Finding the biaxial strain in the (0001) plane that gives Sr3HfTi2O9 (P-3m1) its desired in-plane stress

At which biaxial strain in the (0001) plane does the in-plane stress of Sr3HfTi2O9 (P-3m1) reach −4.668 GPa, within 1.000 GPa? Calculations with PBEsol in VASP are used to answer this question. Calculations are available only at the following settings: -3, -1.5, +1.5 and +3 %.

The search begins at +1.5 %, where the result is 4.982 GPa.

It is well established that more stretching needs more tensile stress. As the current result was too high, the setting −3 % was the sensible next choice, and it returned −11.085 GPa.

On a linear estimate from the last two runs, the target lies near −1.2 %. The nearest setting on offer is −1.5 %, with a result of −5.350 GPa.

With this result inside the tolerance, the search is complete after three runs.